The question is which of 9 crystals that contain molybdenum reaches a minimum direct gap of 3.08 eV within 0.03 eV. Each candidate gets its own LDA calculation in GPAW. Before these calculations I relaxed the structures with rev-vdW-DF2. Each candidate is listed with its mean atomic mass, known beforehand.

| candidate | structure | mean atomic mass (u) |
|---|---|---|
| CdMoTeO6 | P-42_1m | 48.0 |
| W2Mo2Te7S | Pm | 123.7 |
| W3MoSe6S2 | P3m1 | 98.8 |
| CrMoSe4 | P-6m2 | 77.3 |
| W3MoTe2Se6 | Pm | 114.7 |
| MoSe2 | R3m | 84.6 |
| Mo2Te3S | Cm | 101.1 |
| WMo2O6 | P3m1 | 52.4 |
| WMo3Se8 | Pmm2 | 92.0 |

I rely on a trend seen in earlier results for crystals that contain molybdenum: those with a higher mean atomic mass mostly have a smaller minimum direct gap.

The first run, on WMo3Se8, gives 1.06 eV.

That is too low, so I take a crystal with a lower mean atomic mass: CdMoTeO6, with 48.0 u. It gives 3.09 eV.

The result is close enough to 3.08 eV, which makes this the crystal I was after.